A value of the thickness of a film with (110) faces is sought for which HgZnTe2 (I-42d) has a minimum direct gap of 1.05 eV, within 0.02 eV. The minimum direct gap is calculated with MS-B86bl using VASP. All crystal structures had first been relaxed with HSE06 before the values were calculated. Only the settings 6.7, 8.9, 11.1 and 13.4 Å can be used for runs.

The first run, at 8.9 Å, gives 1.22 eV. As the result is too high and a single run does not indicate the direction, a second calculation is performed at 13.4 Å, yielding 0.93 eV. Between 8.9 Å and 13.4 Å the target must be crossed, so 11.1 Å is taken next, with the result 1.04 eV. Agreement with the target within the tolerance is reached, and the search is closed, three runs having been made.